**Finding a crystal with a target electron affinity among films that contain arsenic**

Among 13 films that contain arsenic, I looked for one with an electron affinity of 4.45 eV (within 0.02 eV), calculating candidates one by one with PBEsol in SIESTA. Structural relaxation was carried out separately, with PBE, prior to these calculations. For each candidate, the band gap from earlier calculations is as follows.

| candidate | crystal structure | film | band gap (eV) |
|---|---|---|---|
| Al3B2As3P2(11-20) | R3m | 3.7 Å | 1.574 |
| AlGa2As3(11-20) | P3m1 | 8.1 Å | 1.126 |
| In5AsP4(100) | Imm2 | 8.5 Å | 1.239 |
| Al4Ga2Sb3As3(100) | – | 8 Å, Sb at the surface | 0.588 |
| Ga5SbAs4(11-20) | R3m | 8.3 Å | 0.997 |
| In3SbAs2(100) | Imm2 | 8.9 Å | 0.827 |
| GaInAs2(100) | C2 | 21.1 Å | 0.417 |
| AlGa4SbAs4(100) | Imm2 | 8.3 Å | 0.847 |
| Ga3SbAsP(11-20) | P3m1 | 4.1 Å | 1.492 |
| Al5SbAsP3(100) | – | 8 Å, Sb at the surface | 1.164 |
| Al3Ga2As5(11-20) | R3m | 6.1 Å | 0.299 |
| Ga4As3P(11-20) | R3m | 8.0 Å | 1.135 |
| Al2GaAs3(100) | – | 8 Å, As at the surface | 1.132 |

Among films that contain arsenic, a larger band gap has generally gone together with a smaller electron affinity in earlier results. The selection here is guided accordingly.

Starting with In3SbAs2(100), the result is 3.95 eV. That is too low, so the next candidate should have a smaller band gap: Al3Ga2As5(11-20), at 0.299 eV. It gave 4.87 eV. A linear estimate from the last two points places the target near a band gap of 0.540 eV. The closest remaining candidate is Al4Ga2Sb3As3(100), at 0.588 eV, which yielded 3.96 eV. A linear estimate from the last two results points to a band gap near 0.432 eV. The closest remaining candidate is GaInAs2(100), at 0.417 eV, which gives 4.44 eV. This is the crystal in question, and the search ends after four runs.